**The electron affinity of films with (110) faces that contain fluorine and a search for a chosen value**

Among 13 films with (110) faces that contain fluorine, I searched for the one whose electron affinity is 1.07 eV, with a tolerance of 0.20 eV. I calculated the electron affinity for each candidate in turn using PBEsol in Quantum ESPRESSO. The following table shows the mean nearest-neighbour distance of the candidates, as known from earlier calculations.

```
candidate          crystal structure                    film  mean nearest-neighbour distance (Å)
LiAlF4(110)                    P-43m                   5.9 Å                               1.7105
RbNaF2(110)                   P4/mmm                  13.2 Å                               2.4804
KF(110)                    rock salt                  11.3 Å                               2.5701
Li3Al3Cl2F10(110)                  –  9 Å, Cl at the surface                               1.7721
Cs2InAgF6(110)                 Fm-3m                   6.4 Å                               2.2715
SrF2(110)                   fluorite                   4.1 Å                               2.3536
CsF(110)                   rock salt                  10.5 Å                               2.8630
CsKF2(110)                    P4/mmm                  11.4 Å                               2.7166
ZrNF(110)               half-Heusler                   5.5 Å                               2.1671
LiVF4(110)                    I4_1/a                   3.4 Å                               1.8605
Cu5Cl3F2(110)                      –   9 Å, F at the surface                               2.0979
K2SiF6(110)                    Fm-3m                  11.5 Å                               1.9393
CsRbNiF6(110)                  F-43m                   9.2 Å                               2.0471
```

Since earlier results for films with (110) faces that contain fluorine show that a larger mean nearest-neighbour distance mostly means a smaller electron affinity, I used the mean nearest-neighbour distance to decide where to look next.

I started with K2SiF6(110), which gave 1.38 eV. The value was too high. I therefore picked CsRbNiF6(110), with a larger mean nearest-neighbour distance of 2.0471 Å, and got 6.02 eV. With CsRbNiF6(110), the search moved away from the target instead of closer, so the mean nearest-neighbour distance is not all that counts. I still went on with the search. Because the result was too high, I looked for a larger mean nearest-neighbour distance and chose CsF(110) at 2.8630 Å. I got 0.80 eV. I drew a straight line through my last two results, which reaches the target at a mean nearest-neighbour distance of roughly 2.8208 Å. I therefore chose CsKF2(110), whose mean nearest-neighbour distance is 2.7166 Å, and got 0.76 eV. The result for CsKF2(110) moved away from the target, against the rule of thumb, so the mean nearest-neighbour distance is clearly not all that matters. I continued the search anyway. Since the result was below the target, I moved to a smaller mean nearest-neighbour distance and tried KF(110) (2.5701 Å), which gave 0.82 eV. This was too low, so I chose a crystal with a smaller mean nearest-neighbour distance next: RbNaF2(110), whose mean nearest-neighbour distance is 2.4804 Å. It gave 1.00 eV. I took this crystal as the answer, having made six runs.